Question: which of 13 single layers has an electron affinity of 1.9 eV, within 0.1 eV? Electron affinity was calculated one candidate at a time with rSCAN in GPAW. The structures had been relaxed with PBEsol beforehand. For reference, here is the band gap of every candidate, taken from earlier calculations:

| candidate | band gap (eV) |
|---|---|
| TaRhS4 | 0.610 |
| YCl3 | 5.649 |
| MnCdBr2Cl2 | 2.829 |
| MnPS3 | 0.253 |
| SnPbSeS | 1.307 |
| PbO | 3.088 |
| SnI2 | 2.307 |
| CoPS4 | 1.143 |
| In4Br3Cl | 2.429 |
| WO2 | 1.568 |
| GeO | 2.591 |
| ZrHfSe2S2 | 0.741 |
| CaHgCl4 | 3.307 |

For single layers, previous results show a trend: larger band gap, mostly smaller electron affinity. The choice of candidates follows it.

Starting with GeO, the electron affinity comes out as 3.3 eV.

Since the value is too high, a larger band gap is needed. PbO, with 3.088 eV, gives 1.9 eV.

This crystal meets the target within the tolerance. Total: two runs.